Finding the biaxial strain in the (100) plane that gives HC4BrN (P-1) the wanted density

Goal: the biaxial strain in the (100) plane that brings the density of HC4BrN (P-1) to 2.45 g/cm³, within 0.01 g/cm³. Each run is a calculation with r2SCAN+D3(BJ) in the unnamed plane-wave code. The calculations can be set up at 0, +1.2, +2.4 and +3.6 %, and at no other settings.

I start at 0 %, which gives 2.51 g/cm³. So far the result is too high. It is known that stretching a crystal usually lowers its density. That points to +1.2 % as the next setting, and it gives 2.48 g/cm³.

Linearly, the last two runs point to about +2.4 %. The run at +2.4 %, as close as the settings allow, gives 2.45 g/cm³. The result is within the tolerance, so no further runs are needed. The search took three runs in total.

The table below lists all runs described above, in the order in which they were made.

\begin{tabular}{lr}
\hline
strain (\%) & density (g/cm³) \\
\hline
0 & 2.51 \\
1.2 & 2.48 \\
2.4 & 2.45 \\
\hline
\end{tabular}